## In5As2P3 (R3m): finding the pressure that gives a chosen density

The target is a density of 4.994 g/cm³ for In5As2P3 (R3m), to within 0.020 g/cm³. Runs with GFN1-xTB in tblite 0.8.0 at different values of the pressure are used to locate it. We were able to run the calculations at 0, 1.5, 3 and 6 GPa, and at no other settings.

A first calculation at 1.5 GPa gives a value of 5.121 g/cm³.

Because pressure raises the density, a result that is too high tells us which side of the range to try next. We therefore choose 0 GPa and obtain 5.003 g/cm³. This is within the tolerance, and the search ends with two runs in total.